Looking through crystals of space group R-3m for the required longitudinal speed of sound

This search covers 15 crystals of space group R-3m. The target is a longitudinal speed of sound of 9.81 km/s, with a tolerance of 0.20 km/s, and I calculate the candidates singly with PET-OMat-S in UPET. I start from earlier calculations, which give the mean nearest-neighbour distance for every candidate:

| candidate | mean nearest-neighbour distance (Å) |
|---|---|
| Hf4VN5 | 2.22 |
| YNbC2 | 2.33 |
| Al4Te3 | 2.90 |
| CdPb3Se2S2 | 2.97 |
| Zn2Cr3AlS8 | 2.37 |
| Rb3Ag3As2 | 2.97 |
| Sc5Ga2N7 | 2.22 |
| Y2Sc3N5 | 2.32 |
| Y4MgScRu2 | 3.05 |
| Zr4HfC2N3 | 2.30 |
| La2Mg17 | 3.05 |
| TaCu | 2.80 |
| Zr6TiN7 | 2.27 |
| Al6InN7 | 2.07 |
| Cu3Pb | 2.64 |

To choose the next candidate, I relied on earlier results for crystals of space group R-3m: in these, a larger mean nearest-neighbour distance mostly comes with a lower longitudinal speed of sound.

The first calculation, for Sc5Ga2N7, gives 8.55 km/s. Since the result is too low, I moved to Al6InN7, whose mean nearest-neighbour distance is smaller at 2.07 Å. The result is 9.74 km/s. This crystal is the one that matches the target of 9.81 km/s, so the search is complete.